# Finding the biaxial strain in the (11-20) plane that gives HgTe (P3_221) a target volume per atom

At which biaxial strain in the (11-20) plane does the volume per atom of HgTe (P3_221) come to 32.86 Å³, within 0.09 Å³? We answer this with optB88-vdW calculations in VASP 6.6.1. Runs are available at -2, -1, 0, +1 and +2 % and at no other setting.

The search begins at -1 %, which gives 31.81 Å³. It is known that stretching a crystal usually gives it more volume. As the present result is too low, the search continues with +1 % and finds 32.59 Å³. A straight line through the last two runs reaches the target at about +1.7 %. The nearest available setting, +2 %, gives 33.02 Å³. The search ends without a suitable setting. The target of 32.86 Å³ lies between the results for +1 % and +2 %, which are neighbours, but neither falls within the tolerance. The closest is +2 %, with 33.02 Å³, and a straight line between the two results reaches the target at about +1.6 %.